Calculations with PBEsol in the unnamed code, one candidate at a time, are used to find which of 14 films with (100) faces that contain oxygen has an ionisation energy of 7.249 eV, within 0.100 eV. The table below lists the mean nearest-neighbour distance for each candidate, taken from earlier calculations.

| candidate | crystal structure | film | mean nearest-neighbour distance (Å) |
|---|---|---|---|
| YTaO4(100) | P2_1 | 10.2 Å | 1.996 |
| SrCaO4(100) | I422 | 12.1 Å | 1.814 |
| Mg5Zn2O7(100) | C2/m | 9.4 Å | 2.039 |
| AlGa2InO6(100) | – | 13 Å, Al at the surface | 1.880 |
| Li2SO4(100) | P2_1/c | 8.1 Å | 1.606 |
| AlIn2Cu3O6(100) | C2/m | 15.2 Å | 1.882 |
| BaCu2PbO3(100) | – | 13 Å, Pb at the surface | 1.964 |
| LaSbO4(100) | Pbcn | 8.1 Å | 2.022 |
| TiWO5(100) | Pmn2_1 | 3.8 Å | 1.778 |
| LiGeBO4(100) | I-4 | 11.3 Å | 1.574 |
| Sr2Ca2Bi2O(100) | Imm2 | 4.8 Å | 2.675 |
| Pb3O4(100) | Pbam | 10.2 Å | 2.223 |
| Li2ScInO4(100) | I-4m2 | 10.6 Å | 2.100 |
| TiO2(100) | Pbcn | 11.3 Å | 1.844 |

We can be guided by a trend seen before in films with (100) faces that contain oxygen: those with a larger mean nearest-neighbour distance mostly have a lower ionisation energy. Starting with BaCu2PbO3(100), we find an ionisation energy of 4.434 eV. The value falls short, which points to a crystal with a smaller mean nearest-neighbour distance. For LiGeBO4(100) (mean nearest-neighbour distance 1.574 Å) the calculation yields 7.216 eV. This is the crystal we were looking for, so the search ends after two runs.